Among 14 crystals that contain gallium, the one with an effective electron mass of 0.167 mₑ, within 0.010 mₑ, is sought. The effective electron mass is calculated for one candidate at a time, with PBEsol in FLEUR MaX-R8.1. A separate method, PBE, was used earlier to relax the structures.

Values of minimum direct gap from earlier calculations are available for all candidates. They are shown here.

| candidate | structure | minimum direct gap (eV) |
|---|---|---|
| AlGaAg2Se4 | I-4 | 0.54 |
| GaInHgTe4 | I-4 | 0.53 |
| GaN | wurtzite | 1.67 |
| ScAlGaN3 | Imm2 | 1.99 |
| AlGaInP3 | Imm2 | 1.27 |
| AlGaAg2O4 | P-3m1 | 2.02 |
| Sc3GaN4 | R-3m | 1.53 |
| AlGaInN3 | P3m1 | 1.72 |
| LuGaIn2O6 | P-6m2 | 1.30 |
| K2NaGaP2 | Ibam | 1.23 |
| YGa2N3 | Immm | 0.75 |
| Sc2Ga2InN5 | R-3m | 1.37 |
| ScGaN2 | P3m1 | 2.13 |
| Sc3Al3Ga2N8 | P3m1 | 2.56 |

The choice is guided by earlier results for crystals that contain gallium. In these, a larger minimum direct gap mostly went with a larger effective electron mass.

First, YGa2N3 is calculated. The result is 0.104 mₑ.

The result is too low. A larger minimum direct gap is therefore sought. K2NaGaP2 is chosen (1.23 eV), and it gives 0.163 mₑ.

This crystal meets the requirement. The search is finished after two runs.